Identifying which of the crystals that contain indium meets a set band gap

Calculations with HLE16 in VASP were run on one candidate at a time to find which of 9 crystals that contain indium had a band gap of 2.79 eV, within 0.10 eV. The geometries had been relaxed with a different method, r2SCAN, prior to these calculations.

The table below gives the known mean atomic mass of each candidate.

```
candidate	mean atomic mass (u)
InSb (zinc blende)	118.29
In4SbAs2P (R3m)	95.23
In6SbAsP4 (C222)	84.12
GaIn3O6 (R3)	51.02
InN (wurtzite)	64.41
AlIn3O6 (R3)	46.74
In5As3P2 (R3m)	86.08
Ga5In3Sb8 (I-4m2)	104.20
ScIn3O6 (R3)	48.54
```

Among crystals that contain indium, a higher mean atomic mass had mostly gone with a smaller band gap in earlier results, and the choice was guided by this.

For the first candidate, In6SbAsP4, the calculated band gap was 0.52 eV.

The result was below the target, so the next candidate had a lower mean atomic mass. This was AlIn3O6 (46.74 u), which gave 2.74 eV.

Its result lay close enough to the target of 2.79 eV, so this was the crystal that was looked for.